Search for a target volume per atom among crystals that contain germanium

The search looks among 15 crystals that contain germanium for one with a volume per atom of 14.87 Å³, within 0.60 Å³. Candidates are calculated one by one with r2SCAN in VASP 6.6.1. The table lists the known mean atomic mass of every candidate.

```
candidate,mean atomic mass (u)
Si14GePb (P-42m),42.06
NiGe2 (Cmce),67.98
Ge4Te3Se (Pm),94.04
In4GeP2Te (I-42m),90.18
Si4Ge3Pb2C3 (P3m1),65.06
TiGeSn2Se4S4 (C2),66.84
Si5Ge2C3 (I-4m2),32.17
Ge7Sn5 (C2),91.83
Al2Ge2O7 (C2/c),28.29
Zn2GePbAs4 (C2),88.78
LuScSiGeO7 (P1),39.33
ZrTi2VSi6Ge2 (C2),45.97
SiGe5 (P-3m1),65.21
Ge3Te2Se (I4/mmm),92.01
In2CdGeO6 (P-6m2),51.07
```

Earlier data on crystals that contain germanium show that the volume per atom is mostly larger where the mean atomic mass is higher. This holds for crystals that contain germanium and directs the search.

First, In4GeP2Te is calculated: 29.00 Å³. Since the value is above the target, LuScSiGeO7 is chosen for its lower mean atomic mass of 39.33 u. Its result is 12.52 Å³. The last two results, joined by a straight line, point to a mean atomic mass of about 46.58 u. ZrTi2VSi6Ge2, at 45.97 u, is the closest left and gives 14.70 Å³. The search ends with this crystal, which meets the target of 14.87 Å³ after three runs.